Calculations with PBEsol in VASP were used to determine at which strain along [100] under uniaxial stress the density of states near the Fermi level of TiAlCoPt (Pmmm) came to 0.97 states/eV per atom, within 0.01 states/eV per atom. Runs were possible at -2, -1, 0, +1 and +2 % and at no intermediate or further settings.

The first run, at 0 %, gave 0.87 states/eV per atom.

The value was too low. Since one run alone did not show which way to go, a second run followed at -2 %, giving 0.99 states/eV per atom.

The runs at -2 % and 0 % lay on either side of the target, so -1 % was tried next. The result was 0.93 states/eV per atom.

No setting met the tolerance. The neighbouring settings -2 % and -1 % bracketed the target of 0.97 states/eV per atom, and the nearer result came from -2 %, at 0.99 states/eV per atom. Linear interpolation between them placed the target at about -1.7 %.